Target: a shear modulus of 14 GPa, within 3 GPa, among 13 crystals of four elements. Each candidate is calculated in turn with PET-OMat-S in UPET 0.3.1.

Earlier calculations give the volume per atom of each candidate, listed below.

| candidate | volume per atom (Å³) |
|---|---|
| Ni4Pt4Si5Ge3 (Pm) | 14.3 |
| MgBe3SeS3 (R3m) | 17.1 |
| GaTlCo4Re2 (R-3m) | 13.7 |
| Sr10As5Br4Cl (R-3m) | 33.6 |
| CdPb3Se2S2 (R3m) | 26.8 |
| Ti3Co2Pt2Si (Pm) | 14.3 |
| Co2NiRuSi8 (R3m) | 13.5 |
| BaNi2AsP (I4mm) | 19.5 |
| Ta2CrMoP4 (Pm) | 15.0 |
| BaLi2SnSe4 (I-42m) | 27.9 |
| Fe4Co5NiRu2 (I4/mmm) | 11.6 |
| AlRhRuMo (P4mm) | 14.2 |
| CoNiMoSi6 (Imm2) | 14.0 |

Among crystals of four elements, a larger volume per atom has mostly gone with a lower shear modulus in earlier results. The search uses this as a guide.

Fe4Co5NiRu2 comes first and gives 65 GPa. Since the value exceeds the target, CdPb3Se2S2 follows, with a larger volume per atom (26.8 Å³) and a result of 18 GPa. By a straight line through the two latest results, the target lies near a volume per atom of 28.1 Å³. BaLi2SnSe4, at 27.9 Å³, is nearest and gives 14 GPa. With the target of 14 GPa met within tolerance, this crystal ends the search. In total, three runs were made.